Screening films with (11-20) faces that contain arsenic by electron affinity

One at a time, 10 films with (11-20) faces that contain arsenic are calculated with PBEsol in GPAW 26.7.0 until one has an electron affinity of 4.268 eV, within 0.050 eV.

Each candidate has a known band gap from earlier calculations. They are as follows.

| candidate | crystal structure | film | band gap (eV) |
|---|---|---|---|
| Al2AsP(11-20) | P3m1 | 9.8 Å | 1.603 |
| B3AsP2(11-20) | P3m1 | 6.5 Å | 0.464 |
| AlBAs2(11-20) | R3m | 9.2 Å | 0.337 |
| Al3SbAs2(11-20) | P3m1 | 4.1 Å | 1.694 |
| GaInAsP(11-20) | – | 8 Å, As at the surface | 1.467 |
| Al3Sb2As(11-20) | P3m1 | 8.5 Å | 0.740 |
| AlGaSbAs(11-20) | – | 8 Å, Sb at the surface | 0.440 |
| Al2GaAs3(11-20) | P3m1 | 6.0 Å | 0.205 |
| In2AsN(11-20) | R3m | 5.8 Å | 0.250 |
| GaIn2As3(11-20) | P3m1 | 4.2 Å | 1.516 |

In earlier results for films with (11-20) faces that contain arsenic, the electron affinity was mostly smaller where the band gap was larger. This rule, limited to films with (11-20) faces that contain arsenic, informs the selection.

The search starts with GaIn2As3(11-20), whose electron affinity comes out at 3.661 eV. That is too low, so next comes a crystal with a smaller band gap: Al3Sb2As(11-20), at 0.740 eV. It gives 4.283 eV. The crystal matches the target of 4.268 eV, so no further crystals need checking.